At which biaxial strain in the (001) plane does the minimum direct gap of Al4Ga2AsP5 (Cm) reach 1.568 eV, within 0.004 eV? Calculations with PBEsol in VASP answer this. Only the values 0, +1, +2 and +3 % can be sampled in the calculations.

The starting point is 0 %. It gives 1.536 eV. Run one used the outermost setting, and the value came out too low. The remaining settings are all on one side. The search moved to +1 %. This run gave 1.567 eV. The result is within the tolerance, so the search stops. In total we made two runs.